The aim of this part of the work was to locate the share of Si replaced by Sn for which the density of TiSi3O8 (P3m1) equals 1.9 g/cm³ within a tolerance of 0.1 g/cm³. The calculations were carried out with SevenNet-l3i5 in SevenNet. Since runs are possible only at 0, 33.3, 66.7 and 100 %, the answer is restricted to these values.

We began at 100 %, where the calculation yields 2.6 g/cm³. With the first run at the edge of the range giving too high a value, the search could continue in one direction only, and the run at 66.7 % then gave 2.5 g/cm³. Although the change went the right way, it was too small, and the next calculation was therefore made further on, at 33.3 %. It yields 2.2 g/cm³. Because the value moved towards the target but fell short, we went on to 0 %, where the calculation yields 1.9 g/cm³. The result is thus within the tolerance, and the search concluded after four runs in total.